This section follows a search for the biaxial strain in the (0001) plane that brings the mean nearest-neighbour distance of SiGe5C2 (R3m) to 2.1261 Å, with a tolerance of 0.0009 Å, based on PET-MAD-S 1.6 runs in UPET. Runs are available at -2, -1, 0, +1 and +2 % and at no other settings, which means the setting in question can only be one of these.

The search begins at 0 %, where the result is 2.1211 Å. It is known that stretching a crystal usually moves its atoms apart. With the current value too low, this pointed the search toward +2 %, and the run there gave 2.1308 Å. A straight line through the last two runs reaches the target at about +1.0 %, so the nearest available setting, +1 %, is taken next and gives 2.1257 Å. The result is within the tolerance of the target, which concludes the search.